Screening films that contain aluminium for electron affinity

To find which of 11 films that contain aluminium has an electron affinity of 1.6 eV within 0.1 eV, candidates are calculated singly with r2SCAN+D3(BJ)-ATM in the unnamed code. Earlier calculations provide the band gap of all candidates. They are listed here.

```
candidate,crystal structure,film,band gap (eV)
AlCuSe2(110),I-42d,6.0 Å,0.9
Al3InBAs5(11-20),R3m,5.9 Å,0.3
K2NaAlF6(110),Fm-3m,8.6 Å,6.3
Al2O3(100),C2/m,17.4 Å,5.3
ScAlN2(110),P4/mmm,15.0 Å,1.5
AlGa3As2P2(010),Cm,5.9 Å,0.6
ZnAlPS(11-20),R3m,17.2 Å,2.2
AlInSbAs(11-20),P3m1,19.7 Å,0.9
AlGaIn4As6(010),Cm,18.9 Å,0.9
YSc4AlN6(110),–,"9 Å, Al at the surface",0.7
ZnAlNO(100),Pca2_1,13.7 Å,2.2
```

Among films that contain aluminium, a larger band gap has mostly gone with a smaller electron affinity in earlier results. The search uses this to pick the next candidate. YSc4AlN6(110) comes first and gives an electron affinity of 3.4 eV. Since the value is above the target, Al2O3(100) is chosen for its larger band gap of 5.3 eV. Its result is 1.9 eV. By a straight line through the two latest results, the target lies near a band gap of 6.2 eV. The nearest remaining candidate is K2NaAlF6(110), with 6.3 eV, which gives 1.6 eV. The crystal matches the target of 1.6 eV. The search ends after three runs.